Calculations with PBEsol in VASP were used to find the strain along [010] under uniaxial stress that brings the minimum optical phonon frequency of MgZn3O4 (Amm2) to 76.12 cm⁻¹ within 0.50 cm⁻¹. Calculations are available only at -3.6, -2.4, -1.2 and 0 %.

The first run, at -1.2 %, gives 82.90 cm⁻¹. As the value is above the target and its dependence on the setting is not yet known, a further run was made at 0 %, yielding 86.99 cm⁻¹. A straight line through the last two runs reaches the target at about -3.2 %. The nearest available setting is -3.6 %, which gives 76.09 cm⁻¹. The result agrees with the target of 76.12 cm⁻¹ within the tolerance, so no further runs were made.